Using PBE in GPAW, we will search for the pressure at which the minimum direct gap of K3NaS2O8 (P-3m1) comes to 6.3 eV, allowing a deviation of 0.1 eV. As a preparation step, all crystal structures were relaxed with PBEsol. You cannot pick any value you like here. Runs are possible at 0, 2.5, 5, 7.5 and 10 GPa, and at no other settings.

The first calculation, at 0 GPa, gives 5.7 eV. At this point the search has one direction open: the first run used an end setting and its value was too low. So 5 GPa is next, and it gives 6.3 eV. We are now within the tolerance, which ends the search after two runs.